The question addressed here was at which pressure the mean nearest-neighbour distance of BaLaSn2O6 (R32) would equal 2.23 Å to within 0.01 Å. It was answered with CHGNet 0.3.0 calculations in the chgnet package. The grid of settings comprised 0, 3, 6 and 12 GPa only.

The first run, at 3 GPa, gave 2.20 Å.

Because pressure usually brings the atoms closer together, and the result up to that point was too low, 0 GPa was chosen next. It gave 2.23 Å.

The value was within the tolerance, and the search was complete after two runs.